# Target band gap for W3MoSe8 (single layer): a scan over biaxial strain in its plane

We seek the biaxial strain in its plane for which the band gap of W3MoSe8 (single layer) equals 1.309 eV within 0.020 eV. The calculations are done with PBE using PySCF 2.15.1. The geometries used here come from an earlier relaxation with r2SCAN. Runs were possible only at the settings 0, +1, +2 and +3 %.

At 0 %, the calculation yields 1.489 eV. Since the first setting lies at one end of the range, a result that is too high leaves only one side open. The search moves to +2 %. This run gives 1.296 eV. The result falls within the tolerance. In total, the search took two runs. By interpolation, the setting for exactly 1.309 eV is about +1.87 %.